At what thickness of a film with (110) faces does the mean nearest-neighbour distance of TaNbP2 (Pmm2) reach 2.461 Å, within 0.001 Å? We answer this with calculations using PBEsol in GPAW. Only the following settings are available for runs: 3.5, 5.9, 8.2 and 10.5 Å.

We begin at 5.9 Å and obtain 2.453 Å. We are below the target and do not yet know in which direction the value rises, so a second run is made at 8.2 Å. It yields 2.461 Å. This result is close enough to the target of 2.461 Å, and we stop here after two runs.